At what share of Ga replaced by Al does the volume per atom of Ga5Sb4As (Cm) come to 27.86 Å³, within 0.02 Å³? Calculations with PBEsol in SIESTA provide the answer. I could run the calculations only at the following settings: 0, 20, 60, 80 and 100 %.

My first calculation was made at 60 % and gave 28.10 Å³.

The result lay above the target, and with only one run the direction was unclear. A run at 0 % gave 27.86 Å³.

The result meets the target of 27.86 Å³ within the tolerance, which ended the search after two runs.